Which of 13 crystals with the antifluorite structure has a density of 3.2 g/cm³, within 0.4 g/cm³? The density is calculated with PBEsol in the unnamed plane-wave code, one candidate at a time.

Each candidate comes with a known mean atomic mass:

| candidate | mean atomic mass (u) |
|---|---|
| Mg2Ge | 40.41 |
| Be2C | 10.01 |
| Li2O | 9.96 |
| Ir2P | 138.47 |
| Tl2S | 146.94 |
| Ca2Pd | 62.19 |
| Mg2Si | 25.56 |
| Cu2Se | 68.69 |
| Ta2Si | 129.99 |
| In2O | 81.88 |
| Al2Pt | 83.01 |
| Ge2Sn | 87.99 |
| Sc2C | 33.97 |

Among crystals with the antifluorite structure, a higher mean atomic mass mostly goes with a higher density, according to earlier results. The choice of candidate follows this. First up is In2O, with a result of 6.7 g/cm³. That is too high, so a crystal with a lower mean atomic mass comes next: Mg2Ge, with 40.41 u. It gives 3.1 g/cm³. It is therefore the crystal that was sought, and no further candidates need checking.